**Searching among crystals that contain germanium for a crystal with a chosen minimum direct gap**

Which of 15 crystals that contain germanium has a minimum direct gap of 4.7 eV, to within 0.2 eV? The minimum direct gap is calculated for one candidate after another with HSEsol in VASP. The crystal structures used here had been relaxed beforehand with r2SCAN. Below, each candidate is listed with its known mean atomic mass.

```
candidate,mean atomic mass (u)
Sc2GeSnO7 (Cm),35.75
GeC3O8 (C2),19.72
Hf2TiGeO8 (Cm),50.46
GeC (zinc blende),42.32
GeSnO4 (Cmmm),42.56
CdCu2GeTe4 (I-4),102.82
ZnCu2GeSe4 (I-42m),72.62
MgGeSnS3 (P3m1),51.97
SiGe5P8 (Pm),45.64
SiGe2Sn (P-4m2),73.01
Sc2GeTe4 (I-4m2),96.13
GePbP2 (I-42d),85.44
ZrTi2GeO8 (Cm),32.30
MgGeN2 (P3m1),31.24
TiGeO4 (P312),30.75
```

Guiding the choice is a rule from earlier results for crystals that contain germanium: as mean atomic mass rises, minimum direct gap mostly falls.

The first candidate is GeC3O8, with a minimum direct gap of 6.4 eV.

Since the result is above the target, Sc2GeSnO7 is chosen next for its higher mean atomic mass of 35.75 u. Its result is 5.3 eV.

Joining the last two results by a straight line gives a mean atomic mass of about 44.49 u. SiGe5P8, with 45.64 u, is nearest among those left and yields 0.4 eV.

Too low. Next is GeC, whose mean atomic mass of 42.32 u is lower, with a result of 4.6 eV.

This crystal is the one that was looked for, and the search ends here.